**Finding a crystal among crystals that contain indium that has the wanted density**

To find a density of 10.27 g/cm³ within 0.30 g/cm³ among 11 crystals that contain indium, we calculated the candidates one at a time with HSE06 in the unnamed code. For each candidate, the mean atomic mass is already available:

```
candidate      structure  mean atomic mass (u)
InCoAgSe3             Cm                  86.4
In2Pt             I4/mcm                 141.6
Li2In4Bi2SeS3         C2                  88.9
InP             wurtzite                  72.9
Al5InSb6            C222                  81.7
In2SeS            P4/nmm                  85.2
Hf2InC               R3m                 121.0
InS            rock salt                  73.4
MgGaInS4             R3m                  48.2
In4BiSb3            I4mm                 129.2
In7Au4Pd           P-43m                 141.5
```

For crystals that contain indium, earlier results point to a rule: a higher mean atomic mass usually means a higher density. That guides the choice of candidates.

1. A first calculation for InP gives a density of 4.71 g/cm³.
2. Too low. We move to a higher mean atomic mass and try In7Au4Pd (141.5 u), which gives 10.21 g/cm³.

That matches the target of 10.27 g/cm³, so the search ends here.